Mean nearest-neighbour distance of ZnGeN2 (R3m) as a function of thickness of a film with (11-20) faces

Which thickness of a film with (11-20) faces gives ZnGeN2 (R3m) a mean nearest-neighbour distance of 1.819 Å, within 0.001 Å? Runs with PET-MAD-S 1.6 in UPET 0.3.1 settle it. Calculations can be done at 4.8, 6.4, 8.1 and 9.7 Å and at no other setting.

The first run, at 8.1 Å, gives 1.841 Å.

The value is above the target. With one run the direction is unknown, so a second run follows at 4.8 Å. It gives 1.819 Å. This meets the target of 1.819 Å: 4.8 Å gives 1.819 Å.